I looked for a crystal with a volume per atom of 22.4 Å³, within 0.9 Å³, among 12 crystals of space group P-3m1, working through them one at a time with PBEsol in VASP. The table below lists the mean atomic mass of each candidate, which was already known.

```
candidate	mean atomic mass (u)
Ti2CdSiO6	33.22
Ag2W3O9	65.09
Ba2GeTe3	121.68
La2CdPd4Pb	127.89
Sc3AuPt2	120.33
BaSrPt2P2	112.84
Hf2CN	95.75
Y2Se3	82.95
YbAl2Sb2	94.11
KTlBr2	100.82
CaMg2Bi2	101.33
ScIn2N3	52.77
```

For crystals of space group P-3m1, earlier results show the mean atomic mass and volume per atom mostly rise together: where the mean atomic mass is higher, the volume per atom is mostly larger as well. That guided the choice.

1. I started with Ti2CdSiO6, whose volume per atom came out at 11.3 Å³.
2. That is too low, so next I took a crystal with a higher mean atomic mass: Ag2W3O9, whose mean atomic mass is 65.09 u. It gave 12.4 Å³.
3. Being too low, the result pointed to a crystal with a higher mean atomic mass. That was Hf2CN, at 95.75 u, with a result of 11.8 Å³.
4. Contrary to the rule of thumb, Hf2CN took the value further from the target, which shows that the mean atomic mass does not decide everything. The search went on nonetheless. Since the result was below the target, I moved to La2CdPd4Pb, with a higher mean atomic mass of 127.89 u, and got 21.5 Å³.

That makes this crystal the one being looked for, and the search stops here.